## Pressure as a control on the lattice parameter c of FeNi3 (R-3m)

This section traces a search for the pressure at which the lattice parameter c of FeNi3 (R-3m) equals 24.170 Å, within 0.030 Å, based on SevenNet-0 calculations performed in SevenNet. Calculations are available only at the following settings: 0, 3, 6, 9 and 12 GPa.

At 0 GPa, the initial run returns 24.471 Å. The current value is too high, and the physics offers a clear guide here: pressure usually shortens the lattice parameters. Following this, the search turns to 3 GPa, where the value is 24.308 Å. From a linear estimate based on the last two runs, the target should lie near 5.5 GPa. A run at the nearest available setting, 6 GPa, gives 24.154 Å. The value falls within the tolerance, and the search stops here, having used three runs.